At which biaxial strain in the (11-20) plane does the density of SnPbTeS (R3m) reach 6.52 g/cm³, within 0.02 g/cm³? Calculations with revPBE in SIESTA answer this. Values are available at -1.2, 0, +1.2 and +2.4 %. Other settings have no entries.

At 0 %, the first run gives 6.41 g/cm³. The last value was too low. It is known that stretching a crystal usually lowers its density. The next run therefore uses -1.2 %, and the result is 6.52 g/cm³. This matches the target of 6.52 g/cm³ within the tolerance. The search stops after two runs.